Calculations with r2SCAN+SOC in VASP serve to locate the pressure at which Li2Se (antifluorite) reaches a lattice parameter a of 5.8998 Å, within 0.0200 Å. Only the settings 0, 2, 4, 6 and 8 GPa were available for the runs.

The search begins at 0 GPa, with a result of 5.9887 Å. So far the result is too high, and because pressure usually shortens the lattice parameters, the search moves to 2 GPa. There the calculation gives 5.8881 Å. This is within the tolerance, and the search ends after two runs. Interpolation between the runs puts the setting for exactly 5.8998 Å at about 1.77 GPa.